Search over pressure for a chosen volume per atom of MgGeSn4O6 (P4mm)

This search looks for the pressure at which the volume per atom of MgGeSn4O6 (P4mm) equals 14.7 Å³ within 0.1 Å³. Each run is a rev-vdW-DF2 calculation in VASP. Runs are possible at 0, 1.5, 3, 4.5 and 6 GPa, and at no settings outside this list.

The run at 0 GPa comes first and gives 16.9 Å³. At this point the result was too high. It is known that pressure lowers the volume per atom, so the next run used 1.5 GPa and gave 16.1 Å³. A straight line through the last two runs reaches the target at about 4.1 GPa. The nearest available setting is 4.5 GPa, which gives 15.1 Å³. Drawing a straight line through the last two points, I expect the target at about 5.7 GPa. The run at 6 GPa, the nearest setting, gives 14.7 Å³. The value is within the tolerance, which completes the search in four runs.